A crystal with the wanted band gap among crystals that contain zinc

We look for a crystal among 14 crystals that contain zinc with a band gap of 2.92 eV, to within 0.09 eV. Each run covers one candidate, with PBE in Quantum ESPRESSO. Earlier calculations have already provided the mean nearest-neighbour distance of every candidate:

```
candidate,structure,mean nearest-neighbour distance (Å)
Zn6Te4SeS,C222,2.545
MgZn3O4,Pm-3m,2.156
Zn4GeO5,R3m,2.013
Mg4ZnS5,C2/m,2.588
ZnPd2Bi,Heusler,2.865
MnZnCd2S4,Cm,2.423
Mn3Zn4Cu,Im-3m,2.602
Zn2PbBiP,P4mm,2.722
La2Ti3ZnO10,I-4m2,1.989
MgZnCd2Co2O6,Cm,2.010
ZnS,P6_3mc,2.355
ZnHg3Se4,P-43m,2.581
ZnCdW2O8,P2,1.903
MgZnO2,P-6m2,2.024
```

For crystals that contain zinc, earlier results link a larger mean nearest-neighbour distance mostly to a smaller band gap. The next candidate is chosen accordingly. Run 1, La2Ti3ZnO10: 2.13 eV. The value falls short, so we choose a smaller mean nearest-neighbour distance. ZnCdW2O8, with 1.903 Å, gives 2.93 eV. This crystal fits the target within tolerance, so the search stops here.